At which strain along [010] under uniaxial stress does the mean nearest-neighbour distance of Ti2W5 (C2/m) reach 2.723 Å, within 0.001 Å? We answer this with EAM calculations in LAMMPS 22 Jul 2025. The settings available for the runs are -1.6, -0.8, 0, +0.8 and +1.6 %, and no others.

Run one is at 0 %. It gives 2.729 Å. The current value is too high. From physics, stretching a crystal usually moves its atoms apart. That points us to −0.8 %, and the run gives 2.726 Å.

From the last two runs, a linear estimate points to −1.60 %. Rounding to the nearest available setting, we run at −1.6 % and obtain 2.723 Å. The result matches the target within the tolerance, so we stop here.